This search concerns AlGa2InP2N2 (P2): which strain along [010] under uniaxial stress gives a transverse strain of -0.560 %, within 0.070 %? Each run is a PBEsol calculation in VASP. We can only run the calculations at -2, -1, +1 and +2 %.

First setting: -1 %. Result: 0.358 %. The current value is too high. From physics, a crystal that is stretched in one direction usually shrinks across it. That points us to +1 %, and the run gives -0.353 %. From the last two runs, a linear estimate points to +1.6 %. Rounding to the nearest available setting, we run at +2 % and obtain -0.698 %. No setting meets the tolerance. The target -0.560 % falls between +1 % and +2 %, two neighbouring settings, and the closer of the two is +2 % at -0.698 %. Interpolating linearly between them gives about +1.6 %.